### Which of the crystals that contain indium has the formation energy we need

Among 12 crystals that contain indium, the aim was to find one whose formation energy is -0.581 eV/atom, give or take 0.040 eV/atom. Each candidate was calculated in turn with PBEsol, using Quantum ESPRESSO. We already have the mean atomic mass for all of them, as listed here.

| candidate | mean atomic mass (u) |
|---|---|
| BaIn2Si2O8 (P-3) | 42.39 |
| Ga4In2As3P3 (Cm) | 68.85 |
| Zn2AlInP2S2 (R3m) | 49.83 |
| In4Ag2Sn (I4mm) | 113.39 |
| InS (Pnnm) | 73.44 |
| GaInSb2 (R3m) | 107.02 |
| InTlN2 (Cm) | 86.80 |
| Ga3InSbAs3 (Cm) | 83.81 |
| In3Ag5Au4 (P3m1) | 139.31 |
| AlGaIn4Sb6 (Cm) | 107.21 |
| GaIn3N4 (R-3m) | 58.78 |
| InCuO2 (P-6m2) | 52.59 |

Among crystals that contain indium, a higher mean atomic mass usually goes with a higher formation energy, at least in earlier results. That steered which candidates I picked.

For In3Ag5Au4, the first candidate, the formation energy came out as -0.118 eV/atom.

That is too high, so the next candidate had a lower mean atomic mass: In4Ag2Sn, at 113.39 u. It gave 0.006 eV/atom.

The value for In4Ag2Sn moved away from the target rather than towards it, a sign that the mean atomic mass alone doesn't decide things. Being above the target, this pointed towards a lower mean atomic mass, so I took InTlN2 next, with a mean atomic mass of 86.80 u, and got 0.390 eV/atom.

The result for InTlN2 moved away from the target, against the rule of thumb, so the mean atomic mass is clearly not all that counts. Since the result is above the target, I picked Zn2AlInP2S2, whose mean atomic mass is lower, at 49.83 u. It came out at -0.570 eV/atom.

This crystal fits the target, so no further candidates needed checking.